Determination of the pressure at which Cd2TeS (R3m) attains a prescribed mean nearest-neighbour distance

The aim is to identify the pressure for which the mean nearest-neighbour distance of Cd2TeS (R3m) equals 2.6461 Å to within 0.0020 Å. This is addressed by calculations with SevenNet at the SevenNet-l3i5 level. Runs are possible at 0, 0.5, 1 and 1.5 GPa only, and no other settings were considered.

A first run at 0 GPa gives 2.6675 Å.
The last value was found to be too high. This points to the side of 0.5 GPa, because pressure usually brings the atoms closer together, and a value of 2.6585 Å was obtained with that setting.
A linear estimate from the last two runs places the target at about 1.19 GPa. The calculation is therefore performed at 1 GPa, the closest available setting, and yields 2.6499 Å.
Since the last step was in the right direction but insufficient, the setting is moved on to 1.5 GPa, giving 2.6418 Å.
Neither 1 GPa nor 1.5 GPa gives a result within the tolerance of the target, although these neighbouring settings bracket 2.6461 Å. The closest result is that of 1 GPa, 2.6499 Å. By linear interpolation, the target would be reached at about 1.23 GPa.

A complete list of the runs, arranged in the sequence in which they were carried out, is given in the table below.

| pressure (GPa) | mean nearest-neighbour distance (Å) |
|---|---|
| 0 | 2.6675 |
| 0.5 | 2.6585 |
| 1 | 2.6499 |
| 1.5 | 2.6418 |